The electron affinity of films with (11-20) faces: a targeted search

Which of 13 films with (11-20) faces has an electron affinity of 4.03 eV, within 0.10 eV? We answer this by calculating one candidate at a time with PBEsol in the unnamed plane-wave code. The table below lists the band gap of each candidate, known from earlier calculations.

| candidate | crystal structure | film | band gap (eV) |
|---|---|---|---|
| MgZn2Cd2Te5(11-20) | R3m | 8.9 Å | 1.74 |
| MgGeN2(11-20) | P3m1 | 6.4 Å | 1.11 |
| Sr2Au2AsP(11-20) | P-6m2 | 8.8 Å | 0.44 |
| La2O3(11-20) | P-3m1 | 5.9 Å | 2.43 |
| CdSnO3(11-20) | R-3 | 8.2 Å | 1.24 |
| Ga4BSb2As3(11-20) | R3m | 4.0 Å | 1.25 |
| Cd4As2S(11-20) | P3m1 | 8.9 Å | 0.86 |
| In4As2PN(11-20) | R3m | 6.1 Å | 0.54 |
| BaAgP(11-20) | P6_3/mmc | 4.4 Å | 0.86 |
| LaY3O6(11-20) | P3m1 | 3.7 Å | 2.90 |
| CdHg4Te4Se(11-20) | R3m | 6.8 Å | 0.82 |
| ZnAl4As4Se(11-20) | R3m | 6.0 Å | 0.35 |
| ScInS2(11-20) | P6_3/mmc | 7.3 Å | 1.27 |

The choice is guided by earlier results for films with (11-20) faces. In those, crystals with a larger band gap mostly show a smaller electron affinity. The first candidate is La2O3(11-20). Its electron affinity comes out as 1.30 eV. Since we are below the target, we move to a smaller band gap. Cd4As2S(11-20), at 0.86 eV, gives 4.27 eV. A straight line through the last two results puts the target at a band gap of about 0.99 eV. Of the remaining candidates, MgGeN2(11-20) (1.11 eV) comes nearest. It gives 3.97 eV. The search is complete: this is the crystal we were after, found after three runs.